### Exercise: screening films with (110) faces that contain antimony for a chosen surface energy

Using PET-OMat-S in UPET 0.3.1, I calculate the surface energy of 11 films with (110) faces that contain antimony one by one until one comes to 0.417 J/m², within 0.040 J/m².

The table below lists the mean nearest-neighbour distance of each candidate, taken from earlier calculations.

```
candidate       crystal structure    film  mean nearest-neighbour distance (Å)
ScNiSb(110)          half-Heusler  10.7 Å                               2.5657
MnNiSb(110)          half-Heusler  10.3 Å                               2.5051
MnPtSb(110)          half-Heusler   6.5 Å                               2.6265
NbFeSb(110)          half-Heusler   6.2 Å                               2.5231
Li3Sb(110)                  Fm-3m   4.6 Å                               2.6578
Ni3Sn2Sb2(110)               C2/m  11.4 Å                               2.5509
MgCuSb(110)          half-Heusler   4.4 Å                               2.5710
AlSb(110)             zinc blende   4.4 Å                               2.6402
Mg2SbN3(110)               Cmc2_1   5.1 Å                               1.9926
Ti3Sn2Sb2(110)               C2/m   8.0 Å                               2.7798
ZnSnSb2(110)                I-42d   6.7 Å                               2.7179
```

Among films with (110) faces that contain antimony, earlier results show that a larger mean nearest-neighbour distance mostly comes with a lower surface energy. So I use the mean nearest-neighbour distance to decide which candidate to try.

Starting with Mg2SbN3(110), I find 1.507 J/m². This is too high, so I take a crystal with a larger mean nearest-neighbour distance next: MnNiSb(110), whose mean nearest-neighbour distance is 2.5051 Å. It gives 1.197 J/m². Since the value is too high, I move to ZnSnSb2(110), whose mean nearest-neighbour distance is larger at 2.7179 Å. The result is 0.429 J/m². This is the crystal I was looking for, so the search ends after three runs.